**Finding a target density among crystals of space group Cmmm that contain platinum**

Question for this entry: which of the 14 crystals of space group Cmmm that contain platinum reaches a density of 12.48 g/cm³ (within 0.40 g/cm³)? Each candidate gets its own PET-OMat-S calculation in UPET 0.3.1.

Known beforehand for all candidates: the mean atomic mass, as follows.

```
candidate    mean atomic mass (u)
MnNi9Pt2                     81.1
TiNi2PtSi8                   48.8
MnFeNiPt                     91.1
Al3Pt                        69.0
MnNi2Pd2Pt3                 121.3
Ag2Pt3Ru5                   130.6
Co2NiPt                      92.9
LaCu2Pt3                    141.9
Ta2Al4CuPt                   91.1
Ni9PdPt2                     85.4
Al8CoCuPtRh                  53.0
MnFe6Pt                      73.1
Fe4Co5Pt                     71.3
Co2NiPt3                    127.0
```

From what I have seen before for crystals of space group Cmmm that contain platinum, the mean atomic mass and the density tend to rise together. I pick candidates on that basis.

Starting with Ni9PdPt2, I get a density of 11.74 g/cm³. Below target. Next candidate: Co2NiPt, mean atomic mass 92.9 u, which is higher. It gives 12.57 g/cm³. This is within tolerance, so the search ends here after two runs.